Searching films with (100) faces for a wanted ionisation energy

The aim is to find, among 14 films with (100) faces, one with an ionisation energy of 5.55 eV, within 0.10 eV. We calculate the ionisation energy for one candidate at a time with PBEsol in Quantum ESPRESSO. Earlier calculations give the band gap of each candidate, listed below.

\begin{tabular}{lrrr}
\hline
candidate & crystal structure & film & band gap (eV) \\
\hline
Li2VAlO4(100) & Pmmn & 6.1 Å & 0.21 \\
MgGeN2(100) & Pna2\_1 & 5.5 Å & 1.55 \\
Ga3AsP2(100) & I-4m2 & 7.8 Å & 0.99 \\
MgZn2Te2Se(100) & Imm2 & 6.4 Å & 1.70 \\
Li2SnO3(100) & Cmc2\_1 & 15.1 Å & 2.24 \\
LiZnPS4(100) & I-4 & 11.4 Å & 2.55 \\
SiSn(100) & Ama2 & 4.2 Å, H-capped & 1.85 \\
ZrO2(100) & P4\_2/mnm & 9.7 Å & 3.97 \\
LaTeF(100) & P4/nmm & 6.4 Å & 0.86 \\
In2BAs3(100) & Imm2 & 9.8 Å & 0.69 \\
AlInO3(100) & C2/m & 12.6 Å & 2.55 \\
Ga2InAs2P(100) & Imm2 & 4.1 Å & 1.62 \\
Bi2SO2(100) & I4/mmm & 7.6 Å & 1.65 \\
Al2InAsP2(100) & Imm2 & 8.0 Å & 1.23 \\
\hline
\end{tabular}

The choice is guided by earlier results for films with (100) faces, where the ionisation energy is mostly higher when the band gap is larger.

We start with LaTeF(100), which gives 4.21 eV. That is too low, so next comes a crystal with a larger band gap: SiSn(100), at 1.85 eV. It gives 5.01 eV. Since that is too low, we pick Li2SnO3(100), whose band gap is larger at 2.24 eV. Its result is 6.20 eV. This search comes up empty. The results from three runs and the selection rule put the wanted band gap between 1.85 eV and 2.24 eV, and no remaining candidate has a value in that span. For reference, the closest was SiSn(100) at 5.01 eV.